This record follows a search for the biaxial strain in the (0001) plane that brings the mean nearest-neighbour distance of Mo2Te2SeS (P3m1) to 2.586 Å, within 0.001 Å. All runs used rev-vdW-DF2 in VASP. Calculations are available only at the following settings: -2, -1, 0, +1 and +2 %.

Starting at +1 %, we obtain 2.606 Å. We know that stretching a crystal usually moves its atoms apart. With the value too high, the next run uses -1 % and gives 2.593 Å. A straight line through the last two runs reaches the target at about -2.1 %. The nearest setting available is -2 %, which gives 2.586 Å. With this result the target of 2.586 Å is met, and the search ends.